This section describes a search among 12 crystals of three elements for one whose band gap equals 3.1 eV, within 0.2 eV. Each candidate is calculated individually with HSE06+D3 in VASP. Earlier calculations provide the mean nearest-neighbour distance for every candidate, as summarised in the following table.

```
candidate	mean nearest-neighbour distance (Å)
AsOF (Cc)	1.7735
Bi2Te2S (R-3m)	3.0049
HgH6C2 (P2_1/c)	1.2037
Cu2SnCl6 (R-3)	2.2789
P4SeS5 (P1)	2.1267
Te6H2C7 (P-1)	1.5715
Zr3Se5S (R3)	2.6239
ZrCu2Cl6 (R-3)	2.2803
Zr2Se3S (P-3m1)	2.6304
AlIn3Se4 (Cm)	2.5524
Zn2Al2Se5 (P-3m1)	2.4344
In2TeSe (P-3m1)	2.7376
```

For crystals of three elements, previous results indicate that the band gap is mostly smaller where the mean nearest-neighbour distance is larger. The next candidate is chosen on this basis. The search begins with Zr2Se3S. Its band gap is calculated to be 1.1 eV. This is too low, so a crystal with a smaller mean nearest-neighbour distance is chosen next: P4SeS5, with a mean nearest-neighbour distance of 2.1267 Å. It gives 3.1 eV. This crystal meets the criterion, and no further candidates need to be examined.